### Finding the pressure that gives HfN (NiAs type) the wanted lattice parameter a

We look for the pressure that brings the lattice parameter a of HfN (NiAs type) to 3.0850 Å, with a tolerance of 0.0020 Å. The calculations use PBEsol as implemented in VASP. Runs are only possible at the following settings: 0, 5, 10 and 15 GPa.

We start at 0 GPa, which gives 3.1196 Å.

It is well established that pressure usually shortens the lattice parameters. With the current value too high, the sensible next choice is 10 GPa, and it yields 3.0856 Å. This is close enough to the target of 3.0850 Å, within the tolerance, and the search ends after two runs.